## Picking one of the crystals that contain tin by its Debye temperature

The target was a Debye temperature of 476.4 K, within 10.0 K, and the candidates were 11 crystals that contain tin. I calculated them one at a time with SevenNet-l3i5 in SevenNet. The mean nearest-neighbour distance of each candidate was already known from earlier calculations:

| candidate | mean nearest-neighbour distance (Å) |
|---|---|
| CdCu2SnTe4 (Ama2) | 2.67 |
| Ba3Zr2SnO9 (Cmmm) | 2.28 |
| HfSiSn2O8 (Immm) | 1.93 |
| Ca3Hf4SnO12 (Im-3) | 2.17 |
| BaSn2PbO6 (P4/mmm) | 2.25 |
| V12AlSn3 (Fm-3) | 2.49 |
| InCuSn (P3m1) | 2.76 |
| HfSi2Ge2Sn3O16 (C2) | 1.80 |
| Cu2SnS3 (Cm) | 2.32 |
| Si4SnC5 (I-4) | 1.93 |
| Zn3Sn2O5 (Imm2) | 2.05 |

In earlier results for crystals that contain tin, the Debye temperature was mostly lower when the mean nearest-neighbour distance was larger, which I used to pick the next candidate.

1. I started with CdCu2SnTe4, which gave 165.7 K.
2. Too low, so I moved to a smaller mean nearest-neighbour distance and tried Ca3Hf4SnO12, whose mean nearest-neighbour distance is 2.17 Å. The result was 478.4 K.

With this crystal inside the tolerance, the search was complete after two runs.